For BN (single layer), we look for the share of B replaced by Al at which the in-plane Young's modulus equals 269 N/m within a tolerance of 8 N/m. The answer is found by running PBE+D3 calculations in CP2K at several settings. Runs can be carried out at 0, 25, 50, 75 and 100 % and at no other settings.

At 50 %, the starting point, the calculation yields 150 N/m.

Because the value falls short of the target and the right direction cannot be told from a single run, a second run is placed at 75 %, with the result 136 N/m.

The last change went the wrong way. A run on the other side, at 0 %, returns 274 N/m.

The result falls within the tolerance around the target 269 N/m, which ended the search after three runs.

By interpolation between the calculated points, the value would be exactly 269 N/m at about 2.0 %.